# Finding the pressure that gives NaOH (P2_1) a target minimum direct gap

This page tracks a search for the pressure that brings the minimum direct gap of NaOH (P2_1) to 3.48 eV within 0.06 eV, with each run done in the unnamed code at the PBEsol level. Because runs can only be done at -2, -1, 0, 0.3, 0.7, 1.5, 3, 5, 7.5 and 10 GPa, the question has to be settled at one of these settings.

At 0 GPa, the first calculation yields 3.76 eV.

Because the result is too high and the trend is not yet known, a second calculation follows at 0.3 GPa, with 3.80 eV.

A straight line through the last two runs reaches the target at about −2.10 GPa. The nearest available setting is −2 GPa, and it gives 3.45 eV.

This lies within the tolerance of the target, so the search ends here, after three runs.

Here is the full list of runs from this page, kept in the order we ran them.

| pressure (GPa) | minimum direct gap (eV) |
|---|---|
| 0 | 3.76 |
| 0.3 | 3.80 |
| −2 | 3.45 |